At which biaxial strain in the (001) plane does the density of Zr2HfTi3N6 (C2/m) come to 7.67 g/cm³, within 0.01 g/cm³? Calculations with r2SCAN in VASP answer this. You may choose from -1.5, -1, -0.5 and 0 %, and no other settings are possible.

The first run, at 0 %, gives 7.51 g/cm³. So far the result is too low, and it is known that stretching a crystal usually lowers its density. The search therefore continues with -1 % and obtains 7.61 g/cm³.

Taking a straight line through the last two points, the target falls at about -1.60 %. Running at the nearest setting, -1.5 %, gives 7.66 g/cm³. That is close enough to 7.67 g/cm³ to lie within the tolerance, so the search stops after three runs.